At which biaxial strain in the (100) plane does the volume per atom of La2LuYO6 (Pm) equal 14.899 Å³, within 0.020 Å³? Calculations with PBE in the unnamed plane-wave code settle it. Only -1.6, -0.8, 0, +0.8 and +1.6 % can be used. Other settings are not available for runs.

At 0 %, the first calculation gives 14.998 Å³.

The value so far is too high. It is known that stretching a crystal usually gives it more volume. The next setting is therefore -0.8 %. It gives 14.888 Å³.

This lies within the tolerance. The search took two runs.

Between the runs, interpolation places exactly 14.899 Å³ at roughly -0.720 %.